For Ni2AsP (Amm2), the aim is a density of 6.79 g/cm³, within 0.01 g/cm³. The question is what strain along [010] under uniaxial stress gets there, and PET-OMat-S calculations in UPET answer it. Not every setting is open to calculation. Runs can be carried out at 0, +1.5, +3 and +4.5 % only.

A first calculation is made at 0 %. It returns 6.88 g/cm³.
It is well established that stretching a crystal usually lowers its density. Given that the current value is too high, +1.5 % is the natural next choice, and it yields 6.85 g/cm³.
The last two points, joined by a straight line, suggest about +4.5 %. Taking the nearest setting, +4.5 %, the result is 6.79 g/cm³.
That meets the target within the tolerance, so no further runs are needed.

Laid out in order, the runs described above look like this.

| strain (%) | density (g/cm³) |
|---|---|
| 0 | 6.88 |
| 1.5 | 6.85 |
| 4.5 | 6.79 |